Pressure needed for TiH2 (fluorite) to reach a target minimum optical phonon frequency

The objective was a minimum optical phonon frequency of 1148 cm⁻¹ (tolerance 3 cm⁻¹) for TiH2 (fluorite), adjusted through the pressure. Runs were done in VASP with PBE. Only the settings 0, 2, 4 and 6 GPa were available for runs.

The starting point was 0 GPa. The result was 1108 cm⁻¹. The initial setting was at one end of the range, and the result was too low. All remaining candidates lay on one side of it. The next run used 2 GPa and gave 1130 cm⁻¹. A straight-line estimate through the last two results gave roughly 3.6 GPa. Rounded to the nearest available setting, 4 GPa, this yielded 1150 cm⁻¹. The tolerance was met, and the search ended here.

A complete log of the runs, in order of execution, follows.

| pressure (GPa) | min. optical phonon at Γ (cm⁻¹) |
|---|---|
| 0 | 1108 |
| 2 | 1130 |
| 4 | 1150 |